We ask at which pressure the density of WMo6C7 (P-6m2) reaches 9.666 g/cm³, within 0.010 g/cm³, and answer this with PBE calculations in SIESTA. Runs are available at 0, 2, 4 and 6 GPa and at no other settings.

The first run, at 0 GPa, gives 9.579 g/cm³. The value so far is too low. Since pressure raises the density, the next run moved to 4 GPa, which gave 9.686 g/cm³.

The runs at 0 GPa and 4 GPa bracket the target. At 2 GPa, in between them, we obtain 9.633 g/cm³. We could not find a setting within the tolerance of the target. The neighbouring settings 2 GPa and 4 GPa give results on either side of 9.666 g/cm³, and 4 GPa is the closer one at 9.686 g/cm³. A linear estimate between them reaches the target near 3.2 GPa.